Target: a density of 5.49 g/cm³ for CsBr (CsCl type), within 0.07 g/cm³. The setting varied is pressure, and each run uses PET-OMAD-S in UPET. Calculations are restricted to 0, 2, 4 and 8 GPa, with no values in between.

At 0 GPa, the first result is 4.64 g/cm³. Current value: too low. As pressure raises the density, the search turns to 2 GPa, which returns 5.13 g/cm³. Drawing a straight line through the last two results gives about 3.5 GPa, so the next run is at 4 GPa, the nearest setting. It gives 5.49 g/cm³. This is within the tolerance, so the search ends.

Table of runs, in order of execution:

```
pressure (GPa),density (g/cm³)
0,4.64
2,5.13
4,5.49
```